Using CP2K and PBE+D3(BJ), the effective hole mass is calculated for candidates from a set of 9 crystals that contain iodine, one at a time, until a value within 0.050 mₑ of 1.079 mₑ is found. The geometries are those obtained from an earlier relaxation with PBEsol. The candidates and their band gap, as obtained in earlier calculations:

| candidate | structure | band gap (eV) |
|---|---|---|
| Ag2HIO | Pnma | 1.3 |
| Rb2Ge2I3Br3 | Cm | 0.5 |
| Cs2Ge2I3Br3 | Cm | 0.5 |
| K4ICl3 | Pm-3m | 4.7 |
| Tl2Ge2I3Br3 | Cm | 0.6 |
| K4I3Cl | Pm-3m | 4.2 |
| K2ICl | P4/mmm | 4.3 |
| KI | rock salt | 4.0 |
| K2Ge2I3Br3 | Cm | 0.6 |

Among crystals that contain iodine, a larger band gap has mostly gone with a larger effective hole mass in earlier results. The next candidate is chosen on this basis.

The first candidate is Tl2Ge2I3Br3. Its effective hole mass is 0.074 mₑ. Since the value falls short of the target, the search moves to a larger band gap. KI, at 4.0 eV, gives 1.014 mₑ. A straight line through the last two results puts the target at a band gap of about 4.2 eV. Of the remaining candidates, K4I3Cl (4.2 eV) comes nearest. It gives 1.071 mₑ. K4I3Cl meets the target with 1.071 mₑ. The search required three runs.